### Selecting from crystals of space group R-3 by band gap

Which of 9 crystals of space group R-3 has a band gap of 2.2 eV, within 0.2 eV? We calculate the band gap one candidate at a time with r2SCAN+D3(BJ) in GPAW. Earlier calculations provide the following formation energies for the candidates.

```
candidate  formation energy (eV/atom)
GeBiTe3                        −0.190
AlCl3                          −1.824
SbI3                           −0.658
ScCl3                          −2.505
VSn2Se6                        −0.493
MgGeO3                         −2.398
SiSbTe3                        −0.135
GeSbTe3                        −0.107
CrGeTe3                        −0.325
```

Earlier results for crystals of space group R-3 show that those with a higher formation energy mostly have a smaller band gap, which guides our choice among them.

1. The first result, for GeBiTe3, is 0.6 eV.
2. Since the value falls short, we try SbI3, whose formation energy is lower at −0.658 eV/atom. It gives 2.3 eV.

That matches the target of 2.2 eV, so this is the crystal sought.